Among 11 crystals that contain magnesium, one with an effective electron mass of 0.402 mₑ within 0.010 mₑ is sought. PBEsol calculations in VASP 6.6.1 treat one candidate at a time.

The following values of band gap come from earlier calculations on the candidates.

```
candidate	structure	band gap (eV)
MgZn2CdSn2O8	C2/m	0.5
MgZn2CdO4	I-42m	0.8
MgZrCdGeO6	R3	3.1
MgZn2TeS2	P3m1	0.5
MgCdGe2O6	Pmn2_1	1.9
CsKMgS2	P-4m2	2.0
MgTlCl3	P6_3/mmc	4.2
MgCd3S4	R3m	1.3
MgZnCd2S4	Pm	1.6
La2MgGeO6	P4/mmm	3.0
MgCd4HgS6	Cm	1.0
```

Among crystals that contain magnesium, a larger band gap has mostly gone with a larger effective electron mass in earlier results. The choice of the next candidate relies on this, within crystals that contain magnesium only.

1. The first candidate is La2MgGeO6, with an effective electron mass of 0.512 mₑ.
2. This is too high, so a crystal with a smaller band gap is next: MgCdGe2O6, with 1.9 eV. It gives 0.266 mₑ.
3. This is too low, so a crystal with a larger band gap is next: CsKMgS2, with 2.0 eV. It gives 0.409 mₑ.

This crystal is the one sought, and the search ends after three runs.